# Crystals that contain tellurium: selection by formation energy

Sought: a crystal, out of 14 crystals that contain tellurium, whose formation energy is within 0.020 eV/atom of -0.541 eV/atom. Method: PET-OMat-S+D3(BJ). Program: UPET. One candidate per run. Known mean atomic mass of the candidates:

```
candidate	mean atomic mass (u)
MoTeSe (P6_3mc)	101
W3MoTe4Se4 (Pm)	123
BiSb5Te6Se3 (Cm)	121
CdCu2SiTe4 (Aem2)	97
Ga2TeSe2 (P1)	85
LiInTe2 (R3m)	94
ScSb3Te2Se4 (Cm)	98
TaCu3Te3Se (R3m)	104
Zn5TeS4 (I-4m2)	58
MgZn2Cd2Te5 (R3m)	102
Cd4Te2SeS (Pm)	102
Mg3TeSeS (P3m1)	52
Cd5HgTe3Se3 (Cm)	115
MoTeSe (Cm)	101
```

For crystals that contain tellurium, earlier results indicate that the formation energy is mostly higher when the mean atomic mass is higher. This is used to select candidates. First, Cd4Te2SeS is calculated, giving -0.455 eV/atom. The value is above the target. The next candidate, LiInTe2, has a lower mean atomic mass (94 u) and gives -0.536 eV/atom. With a deviation from -0.541 eV/atom inside the tolerance, this crystal is the one sought.